The question is at which biaxial strain in the (001) plane the mean nearest-neighbour distance of VCoSi (half-Heusler) reaches 2.329 Å, within 0.001 Å. We answer it with PBE calculations in Quantum ESPRESSO 7.5. The available runs are at -3, -2, -1 and 0 % only.

Run one, at 0 %: 2.346 Å.

We are too high at the moment. We know that stretching a crystal usually moves its atoms apart. That points to -2 %, which gives 2.329 Å. The result matches 2.329 Å within the tolerance, which ends the search after two runs.